We set out to find which of 13 crystals that contain hafnium has a volume per atom of 13.093 Å³, within 0.500 Å³, calculating the volume per atom with PBEsol in VASP for one candidate at a time. For each candidate we already had the mean atomic mass, as shown in the following table.

```
candidate   structure  mean atomic mass (u)
HfTiO4         Pmc2_1                 48.39
HfTiGe2O6        I4mm                 46.76
Hf2VRh         P4/mmm                127.71
BaSc2HfO6      P4/mmm                 50.17
Hf3Sn3P5N3        P-6                 77.75
HfAl2PbO6         R32                 53.56
HfVRu2O8        P-4m2                 46.63
Ba2HfTiS6       Fm-3m                 69.34
NaHfCu3Se4      P-43m                 78.67
Hf2TiVN4         Cmmm                 63.98
SrHf2PbO6      P4/mmm                 74.78
Hf3S4            C2/m                 94.82
Hf7VSi8          Pmmm                 95.32
```

Within crystals that contain hafnium, earlier results show the mean atomic mass and the volume per atom rising together for the most part, with a higher mean atomic mass mostly meaning a larger volume per atom, and this informed the order of the search. Our starting point was Ba2HfTiS6, for which the calculation gave 22.896 Å³. The result was too high. We therefore chose a candidate with a lower mean atomic mass, HfTiGe2O6 with 46.76 u, and obtained 12.808 Å³. That matches the target of 13.093 Å³, and the search was complete.